Finding the pressure that gives NbAl4Mo (F222) a target mean nearest-neighbour distance

Here we search for the pressure that brings the mean nearest-neighbour distance of NbAl4Mo (F222) to 2.6770 Å within 0.0040 Å, using PBE in SIESTA 5.4.2. Our choice is restricted to 0, 5, 10 and 15 GPa, because these are the only settings at which a run can be done.

We start at 0 GPa and obtain 2.7016 Å. At this point the value is too high. Recall that pressure usually brings the atoms closer together. Following this, we move to 10 GPa, which gives 2.6504 Å.

The linear estimate from the two latest results is about 4.8 GPa. The closest setting to that is 5 GPa, which gives 2.6756 Å. With this, we are within the tolerance of the target, and no further runs are needed.